The aim is to find which of 9 crystals of three elements has an elastic constant C33 of 28.3 GPa, within 4.0 GPa. The elastic constant C33 is calculated for one candidate at a time with PBE+D3(BJ) in Quantum ESPRESSO 7.5. The following values of the mean nearest-neighbour distance come from earlier calculations on the candidates.

| candidate | structure | mean nearest-neighbour distance (Å) |
|---|---|---|
| BiClO | P4/nmm | 2.5745 |
| LiInO2 | P4/nmm | 1.9788 |
| GaInS2 | P-6m2 | 2.4401 |
| SnPbCl6 | R3 | 2.5239 |
| BiIO | P4/nmm | 2.6947 |
| BiBrO | P4/nmm | 2.6189 |
| Sn2I3Br | P3m1 | 3.1241 |
| Na2MgF4 | I4/mmm | 2.0249 |
| CdH2O2 | P-3m1 | 1.2402 |

The candidates are crystals of three elements. For such crystals of three elements, earlier results link a larger mean nearest-neighbour distance with a lower elastic constant C33 in most cases. The choice relies on this link.

Starting with BiClO, the result is 53.4 GPa.

Above target. Next is BiIO, chosen for its larger mean nearest-neighbour distance (2.6947 Å), with the result 29.9 GPa.

The result matches the target of 28.3 GPa within the tolerance, so this crystal is the one sought.